A crystal with a Young's modulus of 322 GPa within 8 GPa is sought among 11 crystals that contain titanium. The calculations, performed one candidate at a time, employ PET-OMat-S in UPET.

Previously calculated values of the formation energy are available for all candidates and are reported in the table that follows.

<table>
<tr><th>candidate</th><th>structure</th><th>formation energy (eV/atom)</th></tr>
<tr><td>Ti3Co4Cu</td><td>R-3m</td><td>-0.34</td></tr>
<tr><td>ZrTi9Ge6</td><td>Amm2</td><td>-0.72</td></tr>
<tr><td>Zr3TiCo4Sb4</td><td>P-43m</td><td>-0.72</td></tr>
<tr><td>TiAlC2</td><td>R-3m</td><td>-0.11</td></tr>
<tr><td>TiCu3</td><td>Fm-3m</td><td>-0.07</td></tr>
<tr><td>HfTi4N5</td><td>Immm</td><td>-1.78</td></tr>
<tr><td>Zr2HfTi5N4</td><td>Amm2</td><td>-1.31</td></tr>
<tr><td>HfTi2Te3</td><td>P-62c</td><td>-0.63</td></tr>
<tr><td>TiMoN</td><td>C2</td><td>-0.86</td></tr>
<tr><td>Ti4Ni3P8</td><td>P-4m2</td><td>-0.81</td></tr>
<tr><td>Ti2CrN3</td><td>P-3m1</td><td>-1.33</td></tr>
</table>

Among crystals that contain titanium, previous calculations indicate that a higher formation energy generally accompanies a lower Young's modulus, and the selection is made accordingly.

We begin with HfTi4N5, for which the Young's modulus comes out as 379 GPa.

The result being too high, the search proceeds to Ti2CrN3, whose formation energy of -1.33 eV/atom is higher. It returns 334 GPa.

From a straight line through the last two results, a formation energy of about -1.21 eV/atom is expected to meet the target. The remaining candidate nearest to this is Zr2HfTi5N4, at -1.31 eV/atom, giving 261 GPa.

The search ends without a crystal meeting the target of 322 GPa. Given the computed values and the selection rule, a suitable crystal should have a formation energy in the range -1.33 eV/atom to -1.31 eV/atom, yet no untried candidate lies in that range. The nearest value, 334 GPa, was obtained for Ti2CrN3.